The volume per atom of crystals of space group P4/mmm and the search for a specified value

The task is to identify which of 12 crystals of space group P4/mmm has a volume per atom of 12.86 Å³, within 0.20 Å³. The volume per atom is calculated with MACE-MPA-0+D3(BJ) in MACE, one candidate at a time. Known values of the mean atomic mass are listed for each candidate in the table below.

| candidate | mean atomic mass (u) |
|---|---|
| RbHf2GaO6 | 60.8 |
| Ba2TaAlO6 | 57.9 |
| TiPbSO2 | 63.8 |
| TiPbTeO2 | 82.9 |
| BaSrZrSnO6 | 53.1 |
| Ba2TiSnO6 | 53.7 |
| TiPbSeO2 | 73.2 |
| Ba2YTaO6 | 64.1 |
| Sr2TiSnO6 | 43.8 |
| Ca2InSbO6 | 41.3 |
| SrTi2SnO6 | 39.8 |
| CaSn3Se2S2 | 77.3 |

Since earlier results for crystals of space group P4/mmm show a larger volume per atom mostly where the mean atomic mass is higher, the candidates are chosen with this in view.

Starting with TiPbSO2, one obtains a volume per atom of 15.21 Å³. The value is above the target. A lower mean atomic mass is therefore sought, and BaSrZrSnO6 (53.1 u) is calculated next, giving 14.45 Å³. This is too high, so a crystal with a lower mean atomic mass is taken next. The choice is Sr2TiSnO6, with a mean atomic mass of 43.8 u, and it gives 12.76 Å³. Accordingly, this is the crystal sought, and the search is concluded.